# Which of the films that contain strontium has the wanted ionisation energy

Which of 12 films that contain strontium has an ionisation energy of 4.68 eV, to within 0.10 eV? The ionisation energy is calculated with r2SCAN in VASP 6.6.1, one candidate at a time.

The table lists the band gap for each candidate, taken from earlier calculations.

```
candidate       crystal structure                     film  band gap (eV)
SrH2(001)                    Pnma                    7.2 Å            3.6
SrSnS2(010)                P2_1/c                    5.8 Å            2.1
SrSO3(010)                 P2_1/m                    7.9 Å            4.5
SrCuAs(11-20)            P6_3/mmc                    4.2 Å            1.1
SrCaTi2O6(100)              I-42m                    5.4 Å            3.6
SrCuSb(11-20)            P6_3/mmc                    6.7 Å            0.6
Sr3As4(010)                  Fdd2                    4.4 Å            1.3
Sr2PdO3(010)                 Immm                    4.0 Å            1.0
Sr4CoCuN4(100)               C2/m                    6.2 Å            0.2
SrTe(001)                       –  13 Å, Sr at the surface            2.3
BaSrTe2(001)                    –  13 Å, Ba at the surface            2.0
Sr3P4(010)                   Fdd2                    4.3 Å            1.6
```

For films that contain strontium, earlier results link a larger band gap with a higher ionisation energy in most cases. That trend steers the choice of candidate.

1. The search starts with Sr2PdO3(010), whose ionisation energy comes out at 3.43 eV.
2. Too low. The next candidate should have a larger band gap, so SrSnS2(010) (2.1 eV) is tried. It gives 4.03 eV.
3. The result falls short. Choosing a larger band gap leads to SrTe(001) (2.3 eV), which gives 4.74 eV.

The crystal matches the target of 4.68 eV, so no further crystals need checking.